Calculations with r2SCAN in the unnamed code are used to find the biaxial strain in the (0001) plane at which the minimum direct gap of Ge3N4 (P6_3/m) equals 2.382 eV within 0.020 eV. Geometries come from a prior relaxation with PBEsol. The available settings are -0.5, 0, +0.5 and +1 %. No other setting can be run.

Starting at 0 %, the result is 2.603 eV. The value is too high. One run gives no direction, so the next run is at -0.5 %, giving 2.706 eV.

By a straight line through the last two runs, the target lies at about +1.07 %. Taking the nearest setting, +1 %, the result is 2.371 eV. That result is within the tolerance, and the search stops after three runs.